For TiB (Pnma), we look for the biaxial strain in the (001) plane that gives a strain normal to the plane of 0.90 % within 0.08 %. Each run is a calculation with PBEsol in GPAW. Each run must use one of the following settings: -2, -1, +1 and +2 %.

We begin at +2 % and obtain -0.76 %. The value obtained so far is too low. Since a crystal that is stretched in a plane usually gets thinner across it, the next run uses -1 %, which gives 0.41 %. A straight line through the last two runs reaches the target at about -2.3 %. The nearest available setting is -2 %, which gives 0.85 %. Since this is within the tolerance, the search is complete.